**Screening crystals of two elements by shear modulus**

Calculations with revPBE in SIESTA 5.4.2 search 14 crystals of two elements for a shear modulus of 24.78 GPa, within 3.00 GPa, one candidate at a time.

Earlier calculations supply the volume per atom for all candidates, and the table below lists them.

```json
[
  {"candidate": "TaNb (Cmmm)", "volume per atom (Å³)": 18.496},
  {"candidate": "FeMo (CsCl type)", "volume per atom (Å³)": 13.976},
  {"candidate": "Al2Rh (P4/mmm)", "volume per atom (Å³)": 17.292},
  {"candidate": "GaAs (zinc blende)", "volume per atom (Å³)": 24.953},
  {"candidate": "ZnSe (zinc blende)", "volume per atom (Å³)": 24.995},
  {"candidate": "AlAs (wurtzite)", "volume per atom (Å³)": 24.119},
  {"candidate": "Li3Au (Cu3Au type)", "volume per atom (Å³)": 16.003},
  {"candidate": "CuPt3 (Cu3Au type)", "volume per atom (Å³)": 15.011},
  {"candidate": "YZn (CsCl type)", "volume per atom (Å³)": 23.152},
  {"candidate": "TiN (zinc blende)", "volume per atom (Å³)": 12.339},
  {"candidate": "Li3Au (Fm-3m)", "volume per atom (Å³)": 15.833},
  {"candidate": "Ba3Sr (Fm-3m)", "volume per atom (Å³)": 57.021},
  {"candidate": "Al2Ir (P4/mmm)", "volume per atom (Å³)": 17.418},
  {"candidate": "TiRu (CsCl type)", "volume per atom (Å³)": 14.895}
]
```

For crystals of two elements, earlier results link a larger volume per atom to a lower shear modulus in most cases, and the search relies on this link. First in line is CuPt3, with a calculated shear modulus of 59.16 GPa. The value lies above the target, and GaAs, with a larger volume per atom of 24.953 Å³, comes next. The calculation yields 39.42 GPa. Since the value is too high, the search moves to ZnSe, whose volume per atom is larger at 24.995 Å³. Its result is 19.21 GPa. After three runs, the search ends without a match. The results so far and the guiding rule place the wanted crystal at a volume per atom between 24.953 Å³ and 24.995 Å³, yet none of the untried candidates falls in that range. The closest result belongs to ZnSe, at 19.21 GPa.